At which share of Be replaced by Ga does the mean nearest-neighbour distance of TiBe (CsCl type) come to 2.559 Å, within 0.010 Å? Calculations with MACE-MPA-0 in MACE 0.3.16 answer this. Runs are possible at 0, 33.3, 66.7 and 100 % and at no other setting.

At 0 %, the first calculation gives 2.535 Å.

The starting setting sat at the edge of what is available, and the value it produced is too low. That leaves only settings on one side. Running 33.3 % next gives 2.563 Å. With this result inside the tolerance, the search for 2.559 Å is complete after two runs.